For Al2In2Bi3P (Pmm2), the mean nearest-neighbour distance should reach 2.659 Å, give or take 0.002 Å. The setting varied is the biaxial strain in the (010) plane, and each run uses MACE-MPA-0 in MACE. Runs are available only at the following settings: -2.4, -1.2, 0, +1.2 and +2.4 %.

The first run, at +1.2 %, gives 2.649 Å.

Going to +2.4 % is the natural next step, because the value is too low and stretching a crystal usually moves its atoms apart. The run at +2.4 % gives 2.658 Å. That is within the tolerance, so the search ends here.